Lattice parameter c of H6C14SN2OF2 (P-1) as a function of pressure

The aim is to find the pressure at which H6C14SN2OF2 (P-1) has a lattice parameter c of 11.323 Å, within 0.020 Å. Method: r2SCAN+D4 in the unnamed plane-wave code. The search is limited to 0, 1, 2, 3 and 4 GPa, as runs at other settings are not possible.

Starting at 4 GPa gives 11.190 Å. The current value is too low. It is known that pressure usually shortens the lattice parameters. This points to 3 GPa, and the run there gives 11.242 Å.

By a straight line through the last two points, the target lies at about 1.4 GPa. 1 GPa is the nearest setting and gives 11.404 Å. A linear estimate from the last two runs puts the target near 2.0 GPa. The closest setting, 2 GPa, gives 11.311 Å. This meets the target of 11.323 Å within the tolerance, and the search ends after four runs.